**Adjusting pressure to obtain a given lattice parameter a for Ba2SnPbO6 (P4/mmm)**

Calculations with r2SCAN, run in VASP, are used to locate the pressure at which the lattice parameter a of Ba2SnPbO6 (P4/mmm) comes to 4.18 Å, with a tolerance of 0.01 Å. Calculations are available at 0, 4, 8 and 12 GPa and at no other settings.

We begin at 12 GPa, where the calculation yields 4.11 Å.

With the current result too low, the next step follows from the fact that pressure usually shortens the lattice parameters. That step is 8 GPa, and its value is 4.14 Å.

Drawing a straight line through the two latest points, one expects the target at roughly 2.7 GPa. At 4 GPa, the nearest setting available, the calculation gives 4.18 Å.

That is close enough to the target of 4.18 Å, so no further run is needed.